## Adjusting biaxial strain in the (0001) plane to reach a target mean nearest-neighbour distance in MgZn4CdO6 (P3m1)

At which biaxial strain in the (0001) plane does the mean nearest-neighbour distance of MgZn4CdO6 (P3m1) reach 2.012 Å, within 0.001 Å? Calculations with PBE in the unnamed code answer the question. Calculations are available only at -0.8, 0, +0.8 and +1.6 %.

The calculation at 0 %, the first in the series, gives 2.009 Å.

So far the value is too low. It is known that stretching a crystal usually moves its atoms apart, and this points to +0.8 % as the next setting. The calculation there gives 2.012 Å.

That is close enough to the target of 2.012 Å, and the search stops here.